## A search among crystals that contain titanium for a given density

Among 13 crystals that contain titanium, the target is a density of 7.5 g/cm³ to within 0.2 g/cm³. Calculations use PBE in SIESTA and treat one candidate at a time.

The mean atomic mass of each candidate is already known and listed below.

| candidate | mean atomic mass (u) |
|---|---|
| Ti4AlSiC2 (Pm) | 34 |
| TiTa2W (C2/m) | 148 |
| ZrHfTi2Si4 (Pm) | 60 |
| HfTiNb2O8 (Cm) | 45 |
| SrTiO3 (cubic perovskite) | 37 |
| Zr4Ti2NbMoSi8 (Cm) | 55 |
| TiNbSiC (R3m) | 45 |
| Ti3VO8 (C2/m) | 27 |
| Ti2Cd (I4/mmm) | 69 |
| Ti2TaPtSi4 (Pmmm) | 73 |
| ZrTi2VSi4 (Pmm2) | 44 |
| Ti3Al4 (C2/m) | 36 |
| Ti4Cu3Ag (Amm2) | 61 |

Among crystals that contain titanium, a higher mean atomic mass has mostly gone with a higher density in earlier results, and the search uses this as a guide. Candidate 1, Ti3VO8, yields 4.2 g/cm³. Since the value is below the target, the next candidate has a higher mean atomic mass: Ti2Cd at 69 u, giving 6.3 g/cm³. That is too low, so a crystal with a higher mean atomic mass comes next: Ti2TaPtSi4, with a mean atomic mass of 73 u. It gives 8.0 g/cm³. Based on the results so far and the search rule, the wanted crystal should have a mean atomic mass between 69 u and 73 u. None of the untried candidates lies in this range. The closest result was that of Ti2TaPtSi4, at 8.0 g/cm³.